# Exercise: choosing from crystals that contain thallium by linear thermal expansion coefficient at 300 K

Out of 14 crystals that contain thallium, the aim was to find one with a linear thermal expansion coefficient at 300 K of 12.9 ×10⁻⁶/K, allowing 0.9 ×10⁻⁶/K. Candidates were calculated one after another with PBEsol in VASP. The shear modulus of each candidate was already known from earlier calculations and is listed below.

\begin{tabular}{lr}
\hline
candidate & shear modulus (GPa) \\
\hline
TlCl (rock salt) & 7.61 \\
Ca3Tl2Cd (P-3m1) & 21.57 \\
Y2TlAg (Heusler) & 29.08 \\
TlCu2S2 (I4/mmm) & 21.37 \\
YTlTe2 (R-3m) & 21.66 \\
LiTlSe2 (I-42d) & 11.29 \\
CaTl3 (Cu3Au type) & 15.63 \\
SrTl (CsCl type) & 17.63 \\
NaTl2RhF6 (Fm-3m) & 20.57 \\
LiTl (CsCl type) & 18.75 \\
TlBiS2 (R-3m) & 24.75 \\
TlI (rock salt) & 7.35 \\
Y3Mg2Tl (P-3m1) & 28.09 \\
TlCu2Se2 (I4/mmm) & 19.86 \\
\hline
\end{tabular}

The choice was guided by earlier results for crystals that contain thallium: among them, a higher shear modulus mostly came with a smaller linear thermal expansion coefficient at 300 K.

1. Starting with TlI, we found a linear thermal expansion coefficient at 300 K of 35.1 ×10⁻⁶/K.
2. Being too high, the result led to the choice of TlBiS2, a crystal with a higher shear modulus of 24.75 GPa, which yielded 19.3 ×10⁻⁶/K.
3. Since the last result was too high, a candidate with a higher shear modulus was taken. For Y2TlAg (29.08 GPa), 13.1 ×10⁻⁶/K was obtained.

With the value inside the tolerance around the target of 12.9 ×10⁻⁶/K, this crystal was the answer, found after three runs.